The question is at which strain along [0001] under uniaxial stress the maximum atomic spin moment of LiFe6SiGe3 (R3m) equals 1.807 μB, to within 0.010 μB. It is answered by PBEsol calculations carried out in Quantum ESPRESSO. Structures used in these calculations had been relaxed with PBE. Runs are available only at the following settings: -3.6, -2.4, -1.2 and 0 %.

Run 1, at 0 %: 1.879 μB.

First run: boundary setting, value too high. Consequently only one direction is open. The next run, with −2.4 %, returns 1.768 μB.

From a linear estimate the target lies at about −1.6 %. At −1.2 %, the nearest available setting, the value is 1.831 μB.

No available setting meets the tolerance. The target of 1.807 μB falls between the results for −2.4 % and −1.2 %, which are adjacent settings. Closest result: 1.831 μB, with −1.2 %. A straight line between the two results gives the target at approximately −1.7 %.